At which share of Zn replaced by Cd does Mg2Zn3O5 (Imm2) have a formation energy of −1.90 eV/atom? Tolerance 0.02 eV/atom. Runs use PBEsol in Quantum ESPRESSO. We can compute at 0, 33.3, 66.7 and 100 % and at no other settings.

At 66.7 % the value is −1.75 eV/atom. Too high. Probe at 0 % to find the direction. It gives −1.94 eV/atom.

The target sits between 0 % and 66.7 %. So 33.3 % next. Value: −1.84 eV/atom. None of the settings gives a result within the tolerance. The target, −1.90 eV/atom, lies between the results of the neighbours 0 % and 33.3 %. 0 % is nearest, with −1.94 eV/atom. A straight line between them gives about 13 % at the target.